This page records a search among 9 crystals of two elements for a minimum direct gap of 6.00 eV (tolerance 0.20 eV). Each candidate was calculated individually with PBEsol as implemented in the unnamed code.

The mean atomic mass is available for all candidates and is tabulated here.

| candidate | structure | mean atomic mass (u) |
|---|---|---|
| Ga2O3 | corundum | 37.5 |
| Al2O3 | corundum | 20.4 |
| GaN | P4_2/mnm | 41.9 |
| MoS2 | 2H-MoS2 type | 53.4 |
| In2O3 | corundum | 55.5 |
| WO3 | P6/mmm | 58.0 |
| MgBr2 | CdI2 type | 61.4 |
| ScF3 | ReO3 type | 25.5 |
| CrI3 | BiI3 type | 108.2 |

Among crystals of two elements, a higher mean atomic mass has in earlier results mostly gone together with a smaller minimum direct gap, and the search makes use of this.

A first calculation on GaN yields 1.88 eV.

The value lies below the target. Al2O3, whose mean atomic mass is lower at 20.4 u, is therefore calculated next and gives 6.03 eV.

Since the value is within the tolerance, this crystal is identified as the one sought, and no further candidates need to be examined.